Goal of this workflow: among 11 crystals that contain bismuth, find one whose minimum direct gap is within 0.100 eV of 1.191 eV. The candidates are calculated one at a time in GPAW at the WC level. The geometries going into these calculations come from a prior relaxation with PBE. The following table gives the mean atomic mass of each candidate, known before the search starts.

\begin{tabular}{lr}
\hline
candidate & mean atomic mass (u) \\
\hline
Ba2TaBiO6 (Fm-3m) & 76.1 \\
LaAl2BiO6 (I-42m) & 49.8 \\
KTaAlBiO6 (P4mm) & 55.2 \\
Ca4BiSbO (I4mm) & 72.4 \\
Ge2Bi2Te4S (Cm) & 122.9 \\
TlBiTe2 (R-3m) & 167.1 \\
Ag6BiSbSe6 (R3) & 103.7 \\
GaBiO4 (P3\_121) & 57.1 \\
BiSbTe2Se (Cm) & 133.0 \\
LiZrTiBiO6 (Cm) & 45.1 \\
KZrTiBiO6 (Cm) & 48.3 \\
\hline
\end{tabular}

The search draws on a trend seen in earlier results for crystals that contain bismuth: a higher mean atomic mass mostly comes with a smaller minimum direct gap.

We start with Ge2Bi2Te4S, which gives 0.247 eV. Since we fell short, the next choice is Ba2TaBiO6, with a lower mean atomic mass of 76.1 u. Its result is 2.573 eV. Drawing a straight line through the two latest results, we expect the target near a mean atomic mass of 103.9 u. The closest remaining candidate is Ag6BiSbSe6 (103.7 u), which gives 1.140 eV. Since the value is within the tolerance, this is the crystal the search was meant to find.